# Dependence of the volume per atom of Sr4CuAgO8 (C2/m) on the biaxial strain in the (001) plane and choice of a working point

We look for the biaxial strain in the (001) plane that brings the volume per atom of Sr4CuAgO8 (C2/m) to 13.9 Å³ within 0.1 Å³, calculating with MACE-MPA-0 in MACE 0.3.16. Calculations are available only at the following settings: -4.5, -3, -1.5 and 0 %.

A first calculation at 0 % returns 14.3 Å³. Because stretching a crystal usually gives it more volume, a result that is too high tells us which side to search next. The protocol takes -1.5 % and obtains 14.1 Å³. From the last two results a linear estimate of -3.0 % follows. The nearest available setting to this is -3 %, which gives 13.8 Å³. That is within the tolerance, and no further run is needed.